**Tuning the mean nearest-neighbour distance of SiP (single layer) through the share of P replaced by As**

The mean nearest-neighbour distance of SiP (single layer) depends on the share of P replaced by As. We look for the share of P replaced by As that gives 2.288 Å, within 0.005 Å. For this we run PBEsol calculations in VASP 6.6.1. Settings in between cannot be run. The allowed settings are 0, 33.3, 66.7, 83.3 and 100 %.

A first run at 100 % gives 2.356 Å. The first run sits at one end of the available settings. Its value is too high. Settings on one side remain to be tried. Next comes 83.3 %, with a result of 2.339 Å.

By a straight line through the last two points, the target lies at about 33 %. We run at 33.3 %, the nearest setting. This gives 2.287 Å. This result matches 2.288 Å within the tolerance. So the search is complete.